The target is a volume per atom of 33.956 Å³ for K2PdBr4 (P4/mmm), within 0.030 Å³. I varied the strain along [001] under uniaxial stress and calculated each setting with r2SCAN in GPAW. The settings available to me are 0, +1, +2 and +3 %, and nothing in between.

The first run, at 0 %, gives 33.755 Å³. The current value is too low. The relevant fact here is that stretching a crystal usually gives it more volume. Following it, the next setting is +1 %. That run gives 33.966 Å³.

This is close enough to 33.956 Å³. The search ends after two runs. For exactly 33.956 Å³, interpolation between the runs gives about +0.95 %.